We have 10 crystals that contain gallium and want one whose maximum zone-centre phonon frequency without LO shift is 761.1 cm⁻¹, give or take 20.0 cm⁻¹. The maximum zone-centre phonon frequency without LO shift is calculated with PET-OMAD-S+D3(BJ) in UPET 0.3.1, one candidate at a time. Here is the mean atomic mass of each candidate, which we already know:

| candidate | structure | mean atomic mass (u) |
|---|---|---|
| Al2Ga3InN6 | Cm | 38 |
| GaCuSe2 | I-42d | 73 |
| Ga2SbAs | P-4m2 | 84 |
| Ga5As3P2 | Imm2 | 64 |
| ScAl2GaN4 | R-3m | 28 |
| GaInSb2 | R3m | 107 |
| Al5GaSb2P4 | Cm | 48 |
| Sc3Ga2N5 | C2/m | 34 |
| Ga7Sb2As5 | R3m | 79 |
| Ga5SbAs4 | Cm | 77 |

Among crystals that contain gallium, a higher mean atomic mass has mostly gone with a lower maximum zone-centre phonon frequency without LO shift in earlier results, so that is our guide here.

We began with GaCuSe2, whose maximum zone-centre phonon frequency without LO shift comes out at 253.7 cm⁻¹. To bring the value up to the target, we chose a crystal with a lower mean atomic mass, namely Sc3Ga2N5 at 34 u. The result is 682.1 cm⁻¹. Too low. Going to a lower mean atomic mass, we tried ScAl2GaN4 (28 u) and got 762.5 cm⁻¹. This is the one we were looking for, found after three runs.